The question is at which pressure the lattice parameter a of Al3Ni2 (P-3m1) reaches 3.98 Å, within 0.01 Å. I answered it with PBE calculations in VASP. The choice is limited to 0, 2, 4 and 6 GPa, so any answer has to be one of those.

Starting at 0 GPa, the run gives 4.04 Å.

At this point the result is too high. The physics helps here: pressure usually shortens the lattice parameters. So 4 GPa is the sensible next step, and it returns 4.00 Å.

Drawing a straight line through the last two points puts the target near 6.0 GPa. The closest setting I can use is 6 GPa, and it gives 3.98 Å.

The result is within the tolerance around the target, which ends the search after three runs.